The minimum direct gap of Cs2Se3 (Cmc2_1) is to be brought to 1.49 eV, within 0.03 eV. The required thickness of a film with (100) faces is found by runs with PBEsol, done in CP2K. A separate method, PBE, was used earlier to relax the structures. No settings other than 4.1, 8.1, 12.2 and 16.2 Å can be used for the runs.

The starting point is 16.2 Å. There, 0.80 eV is found.

Too low a value was returned by the first run. That run had been made at an extreme setting. For this reason the remaining candidates all lie on one side, and 12.2 Å is taken next. The result is 0.84 eV.

The last change helped, but not enough. So the search goes further, to 4.1 Å. There, 1.48 eV is found.

The result is close enough to 1.49 eV, and the search is complete.